The aim is to identify which of 8 crystals that contain gallium has a minimum direct gap of 2.3 eV, within 0.1 eV. The minimum direct gap is calculated for one candidate at a time, using r2SCAN+rVV10 in VASP. Earlier calculations provide the volume per atom for every candidate, as summarised in the following table.

| candidate | structure | volume per atom (Å³) |
|---|---|---|
| GaTe | P-6m2 | 30.27 |
| GaInSe2 | Cm | 25.38 |
| GaBN2 | Aem2 | 10.65 |
| GaSb | zinc blende | 28.51 |
| Ga2TeSe | R3m | 27.52 |
| GaInS2 | Cm | 22.14 |
| GaInTeSe | P-3m1 | 29.92 |
| Ga2TeSe | P-3m1 | 27.46 |

Earlier results for crystals that contain gallium show that those with a larger volume per atom mostly have a smaller minimum direct gap. This relation is used to guide the choice of candidates.

For GaInSe2, the first crystal considered, the calculation gives 1.7 eV.

Since the result falls short of the target, the next candidate should have a smaller volume per atom. GaInS2, at 22.14 Å³, is selected and yields 2.3 eV.

This is the crystal that was sought, and the search concludes here.